Among 13 crystals that contain gallium, is there one whose band gap comes to 1.5 eV, within 0.1 eV? The band gap of each candidate is worked out in turn, using HSE06 in VASP 6.6.1. Each structure had first been relaxed with r2SCAN+D3(BJ), a separate method from that used for the calculations themselves.

The table below gives the mean atomic mass, already known, for each of the candidates.

```
candidate,structure,mean atomic mass (u)
GaInSe2,R3m,85.6
GaSb3Te2S4,Cm,81.8
GaSb3Te2SeS3,Cm,86.5
Ga4Se3S,P3m1,68.5
GaInTeSe,R3m,97.8
GaTlTeSe,R3m,120.2
GaIn3Se3S,P3m1,85.4
Ga2Tl2TeSe3,P3m1,114.1
Ga6Te7Se2,C2/m,98.0
Ga2TeSe,P-6m2,86.5
Al2GaB3N6,P-6m2,20.0
Ga4TeSe3,P3m1,80.4
AlGa2N3,P-3m1,34.7
```

For crystals that contain gallium, past results indicate that the mean atomic mass and the band gap tend to move in opposite directions. A higher mean atomic mass therefore points to a smaller band gap, which informs the next choice. The search opens with Al2GaB3N6, and the result is 2.2 eV. The last result is too high. Going to a higher mean atomic mass means Ga4Se3S, with 68.5 u, and its result is 1.8 eV. A straight line through the last two points suggests a mean atomic mass near 104.9 u. Of those left, Ga6Te7Se2 (98.0 u) comes closest, and yields 0.0 eV. A linear estimate from the two latest results places the target at about 73.4 u in mean atomic mass. Ga4TeSe3, at 80.4 u, is the closest remaining candidate, giving 1.4 eV. This crystal is the one the search set out to find.